Problem: find the number of layers for which the band gap of SnS2 (P6_3mc) is 2.10 eV, within 0.02 eV. Method: calculations with HSE06@PBE, carried out in GPAW. The crystal structures were relaxed beforehand with PBE+D3(BJ). The available settings are 1, 2, 3 and 4 layers, and no other values can be run.

The search begins with a run at 1 layer, which gives 2.38 eV.

Next comes 3 layers, which gives 2.11 eV. It is chosen because the first run, made at the extreme setting, gave a value that was too high, so only settings on the opposite side are left to try. That result is close enough to 2.10 eV, and the search stops after two runs.